### Selecting one of the crystals of space group P-6m2 that contain niobium by its density of states near the Fermi level

The aim was to find, among 15 crystals of space group P-6m2 that contain niobium, a crystal whose density of states near the Fermi level is 1.03 states/eV per atom to within 0.04 states/eV per atom. Each candidate was calculated separately using PBE in GPAW 26.7.0. Earlier calculations provide the mean nearest-neighbour distance for every candidate, as shown in the following table.

| candidate | mean nearest-neighbour distance (Å) |
|---|---|
| Zr7Nb2 | 2.9294 |
| TiNbCN | 2.0876 |
| TiNbAlC | 2.3220 |
| Zr2NbN3 | 2.2673 |
| Nb4VC2N3 | 2.1975 |
| NbVCN | 2.0513 |
| Nb4WC2N3 | 2.2203 |
| Hf7Nb2 | 2.9173 |
| HfNbCN | 2.1692 |
| Nb2CO | 2.2472 |
| Ta2NbN3 | 2.2332 |
| TiNbCu2 | 2.7406 |
| HfTaNb2C4 | 2.1600 |
| Ti7Nb2 | 2.7155 |
| NbNi6Mo | 2.5298 |

For crystals of space group P-6m2 that contain niobium, previous results indicate that the mean nearest-neighbour distance and the density of states near the Fermi level tend to rise together: where the mean nearest-neighbour distance is larger, the density of states near the Fermi level is mostly higher as well. This informs the order of candidates.

The first candidate is Ta2NbN3, with a calculated density of states near the Fermi level of 0.05 states/eV per atom. The value is too low. Moving to a larger mean nearest-neighbour distance, the next candidate was Zr7Nb2, with 2.9294 Å, and it gave 1.20 states/eV per atom. A linear estimate from the last two points places the target near a mean nearest-neighbour distance of 2.8265 Å. The closest remaining candidate is TiNbCu2, at 2.7406 Å, which yielded 1.07 states/eV per atom. This crystal is therefore the one that was sought.